Using r2SCAN in VASP, we look through 9 crystals of space group P-1 one by one for a band gap of 1.584 eV, within 0.200 eV. For the structures, we used geometries relaxed with PBEsol.

The table below gives the mean atomic mass of each candidate, which is already known.

| candidate | mean atomic mass (u) |
|---|---|
| CrWMo2B16 | 30 |
| BaSrCu2O4 | 52 |
| AgGeF6 | 37 |
| CsSb2Se4 | 99 |
| Ca2MgSb2H4O10 | 27 |
| BaCdAs2O7 | 47 |
| Ca2MgAs2H4O10 | 22 |
| Ca2MgP2H4O10 | 17 |
| Ca2MgBi2H4O10 | 36 |

The choice is guided by earlier results for crystals of space group P-1, in which candidates with a higher mean atomic mass mostly have a smaller band gap.

For Ca2MgP2H4O10, the first candidate, the calculated band gap is 6.355 eV. This is above the target, so we move to a crystal with a higher mean atomic mass, namely BaSrCu2O4 (52 u), which gives 0.000 eV. From a straight line through the last two results, the mean atomic mass we want is about 43 u. The nearest remaining candidate is BaCdAs2O7 (47 u), giving 3.243 eV. Across three runs, nothing turned up. The results and the search rule together point to a mean atomic mass somewhere between 47 u and 52 u, and no remaining candidate has a value there. Of those calculated, BaSrCu2O4 came closest, with 0.000 eV.